**Pressure as a means to set the density of Si2GeSn3N8 (Pm)**

This section finds the pressure at which Si2GeSn3N8 (Pm) has a density of 5.493 g/cm³, within 0.010 g/cm³. The runs use PET-MAD-S 1.6 in UPET. The available runs are limited to 0, 2, 4 and 6 GPa.

At 0 GPa, the first run gives 5.246 g/cm³. The result so far is too low. Since pressure raises the density, the next setting is 4 GPa. It gives 5.417 g/cm³. A straight line through the last two runs reaches the target at about 5.8 GPa. The nearest setting available is 6 GPa. It gives 5.493 g/cm³. That is within the tolerance, so no further run is needed.